This example asks at which strain along [0001] under uniaxial stress the volume per atom of TaNbVC2 (R3m) equals 12.007 Å³, to within 0.006 Å³. We answer it by calculations in VASP with r2SCAN. Calculations are available only at the following settings: 0, +0.75, +1.5 and +2.25 %.

At 0 %, the first calculation gives 11.967 Å³. The value so far is too low. Since stretching a crystal usually gives it more volume, the next setting should lie on the side this indicates, so we try +1.5 %. It gives 12.050 Å³. If we draw a straight line through the last two results, it meets the target near +0.72 %. We run at +0.75 %, the closest setting available, and obtain 12.008 Å³. The search therefore ends after three runs, since the result is within the tolerance.

All the runs discussed so far appear in the table below, listed in the order they were done.

<table>
<tr><th>strain (%)</th><th>volume per atom (Å³)</th></tr>
<tr><td>0</td><td>11.967</td></tr>
<tr><td>1.5</td><td>12.050</td></tr>
<tr><td>0.75</td><td>12.008</td></tr>
</table>